I used PBEsol in VASP 6.6.1 to find which of 11 crystals that contain gallium reaches an elastic constant C33 of 269 GPa. The tolerance was 10 GPa, and each run covered one candidate. I looked up the formation energy for each candidate in earlier calculations. The table below lists them.

\begin{tabular}{lrr}
\hline
candidate & structure & formation energy (eV/atom) \\
\hline
GaAgTe2 & I-42d & -0.2268 \\
YScGa2N4 & R-3m & -0.9907 \\
NbGaPb2O6 & P4/mmm & -1.9517 \\
GaAlAs2 & P-4m2 & -0.3703 \\
Ga4Sb2AsP & P3m1 & -0.1680 \\
Ga4B2Sb3As3 & P3m1 & 0.2018 \\
Ga5InAs6 & P31m & -0.2796 \\
AlGa2InAs4 & P-42m & -0.2989 \\
GaBiO3 & P6\_3/mmc & -1.5218 \\
Zn2Al3GaO8 & R-3m & -2.5194 \\
Ga3InN4 & P-4m2 & -0.4370 \\
\hline
\end{tabular}

Among crystals that contain gallium, a higher formation energy mostly goes with a lower elastic constant C33. That is what earlier results show. It guided my choice here.

The first candidate is GaAlAs2. Its elastic constant C33 comes out as 108 GPa. This falls short. GaBiO3 has a lower formation energy, -1.5218 eV/atom, so I tried it next. It gives 216 GPa. The last two results, on a straight line, reach the target at a formation energy near -2.0869 eV/atom. Among the candidates left, NbGaPb2O6 is nearest with -1.9517 eV/atom. It comes out at 271 GPa. So this is the crystal that meets 269 GPa.